Among 12 crystals that contain germanium, a crystal with a minimum direct gap of 0.431 eV, within 0.030 eV, is sought. Candidates are calculated one after the other with optB88-vdW in VASP. Relaxation of the crystal structures was carried out earlier with rVV10. The table below lists the known mean atomic mass of each candidate.

```
candidate    structure  mean atomic mass (u)
MgHfGe2O5         P3m1                 47.56
GeSb2Te3Se         R3m                111.13
Ge4Se3S             Pm                 69.94
Ge4Sn4Te9S3         P1                100.50
In2Ge2O5         P-3m1                 50.54
GeBi2Te4          R-3m                143.00
GeBiSbTe4          R3m                130.54
Lu2Ge2O5         P-3m1                 63.91
Ge3SnSe2S2          Pm                 69.83
GeSnTeSe           R3m                 99.48
Sc2Ge2O5         P-3m1                 35.02
GeSnTe2         Pmn2_1                111.63
```

For crystals that contain germanium, it is known from earlier results that a higher mean atomic mass mostly goes with a smaller minimum direct gap. Candidates are chosen with this in mind.

1. A first calculation was made for GeBiSbTe4, giving 0.368 eV.
2. To bring the result up, a candidate with a lower mean atomic mass is needed. The next calculation is for GeSnTe2, with a mean atomic mass of 111.63 u, and gives 0.391 eV.
3. A linear estimate from the last two results places the target near a mean atomic mass of 78.74 u. The closest remaining candidate is Ge4Se3S, at 69.94 u, for which 1.120 eV was obtained.
4. A straight line through the last two results puts the target at a mean atomic mass of about 109.34 u. Of the remaining candidates, GeSb2Te3Se comes nearest (111.13 u), and it gave 0.209 eV.
5. The linear estimate based on the last two results is a mean atomic mass of about 101.09 u. Since Ge4Sn4Te9S3, with 100.50 u, comes nearest among the remaining candidates, it was chosen, and 0.437 eV was found.

Since this crystal meets the target, it is taken as the result of the search, which required five runs.